**The biaxial strain in the (001) plane at which FeCoB2 (Pmc2_1) attains a given mean nearest-neighbour distance**

At what biaxial strain in the (001) plane does the mean nearest-neighbour distance of FeCoB2 (Pmc2_1) come to 1.964 Å, within 0.003 Å? This is settled by calculations with PET-OMat-S in UPET. Runs could be performed at -3.6, -2.4, -1.2 and 0 % and at no other settings.

At -2.4 %, the first run yields 1.932 Å. It is known that stretching a crystal usually moves its atoms apart. As the current value is too low, the next run uses 0 % and gives 1.964 Å. This is close enough to the target, and two runs suffice.